The task is to find the share of Sr replaced by Ca at which Sr2HgSn (I4/mmm) has a lattice parameter a of 5.5369 Å, to within 0.0100 Å. Calculations with PBE, run in VASP, are used for this. The setting can take only the values 0, 25, 50, 75 and 100 %, and each run uses one of these.

The search starts at 25 %. The result there is 5.6810 Å. The value is too high. To learn which way it moves, a second run is made at 50 %, and the result is 5.6122 Å. A linear estimate gives about 77 %. The next run uses the nearest available setting, 75 %, and yields 5.5376 Å. This meets the target of 5.5369 Å within the tolerance. The search is complete.

All runs described above are collected in the following table in the order of execution.

\begin{tabular}{lr}
\hline
share replaced (\%) & a (Å) \\
\hline
25 & 5.6810 \\
50 & 5.6122 \\
75 & 5.5376 \\
\hline
\end{tabular}